Using MEAM in LAMMPS, we determine at which biaxial strain in the (110) plane the density of Mn2FeCo (P4mm) comes to 7.758 g/cm³, within 0.010 g/cm³. The runs were limited to -1.5, -0.75, 0, +0.75 and +1.5 %, and any answer has to be chosen from among these settings.

A first calculation at 0 % yields 7.899 g/cm³.

Because stretching a crystal usually lowers its density, a result that is too high tells us which side to search on. The next run uses +1.5 % and gives 7.756 g/cm³.

This meets the target within the tolerance, and the search stops after two runs.

Between the calculated points, an interpolation places exactly 7.758 g/cm³ at roughly +1.479 %.